For ZnCdSeS (P3m1) I wanted the biaxial strain in the (0001) plane at which the density reaches 4.967 g/cm³, within 0.007 g/cm³. I searched for it with r2SCAN calculations in GPAW 26.7.0. The settings are limited to -0.75, 0, +0.75 and +1.5 %, so any run has to use one of them.

My first run was at 0 %. It gave 5.018 g/cm³.

At this point the result was too high. It is known that stretching a crystal usually lowers its density, and that told me which side to search on. The next setting was +1.5 %, with a result of 4.923 g/cm³.

Following a straight line through the last two runs leads to about +0.81 %. The nearest available setting, +0.75 %, gave 4.970 g/cm³.

Since this lies within the tolerance, no further runs were needed. The search took three runs in total.